## Biaxial strain in the (0001) plane required for a given minimum direct gap in Ga8Se7S (P3m1)

Target: minimum direct gap of Ga8Se7S (P3m1) equal to 2.14 eV, within 0.05 eV. The biaxial strain in the (0001) plane needed is found from HSE06@PBE calculations in GPAW. Relaxation of the structures had been done with PBE+D3(BJ) in advance. Calculations can be carried out at -3.6, -2.4, -1.2 and 0 % and at no other settings.

A first run at 0 % gives 1.53 eV.
With the first value too low and the first setting already at the edge of the range, all remaining candidates lie on one side. The run at -1.2 % followed, giving 1.85 eV.
The linear estimate is about -2.3 %. Nearest setting: -2.4 %. Result: 2.17 eV.
This falls within the tolerance, so no further settings were tried.